We look for the biaxial strain in the (111) plane at which ScS (rock salt) has a maximum zone-centre phonon frequency without LO shift of 307.83 cm⁻¹. A deviation of up to 0.90 cm⁻¹ is accepted. Each run is a PBEsol calculation with the unnamed plane-wave code. Runs can be done at 0, +1, +2 and +3 % and nowhere else. Any answer has to come from one of these settings.

Starting point: 0 %. This gives 326.00 cm⁻¹.

The opening run used one end of the settings. Its value is above what we want. Only the settings on one side can help now. With +2 %, the result is 314.43 cm⁻¹.

A straight line through the last two runs reaches the target at about +3.1 %. The nearest available setting is +3 %, which gives 308.38 cm⁻¹.

This matches 307.83 cm⁻¹ within the tolerance. No further runs are needed.

Here is the full list of runs. The order is the order in which they were made.

| strain (%) | max. phonon at Γ, no LO shift (cm⁻¹) |
|---|---|
| 0 | 326.00 |
| 2 | 314.43 |
| 3 | 308.38 |